For SiGe5 (P3m1), a volume per atom of 22.28 Å³ is wanted, with a tolerance of 0.02 Å³. The pressure is changed from run to run, and the volume per atom is calculated each time with PBEsol in GPAW. Runs are restricted to a fixed set of settings, namely 0, 0.5, 1 and 1.5 GPa.

The first run is made at 0 GPa, and a value of 22.44 Å³ is obtained.

So far the result is too high. It is known that pressure lowers the volume per atom. Accordingly, 0.5 GPa is tried next, and 22.29 Å³ is obtained. The target is therefore met within the tolerance, and the search ends here after two runs.